Goal: find the strain along [001] under uniaxial stress at which the transverse strain of LiFeP (P4/nmm) is -0.37 %, give or take 0.06 %. The calculations are done with PET-MAD-S 1.6 in UPET 0.3.1. Only a fixed set of settings is available for runs, namely -3, -1.5, +1.5 and +3 %.

The first run, at -1.5 %, gives 0.33 %.

The value so far is too high. Since a crystal that is stretched in one direction usually shrinks across it, the next setting to try is +3 %, and it gives -0.62 %.

A linear estimate based on the last two runs lands at about +1.8 %. The run at the nearest setting, +1.5 %, gives -0.35 %.

The target of -0.37 % is met within the tolerance, and the search ends here.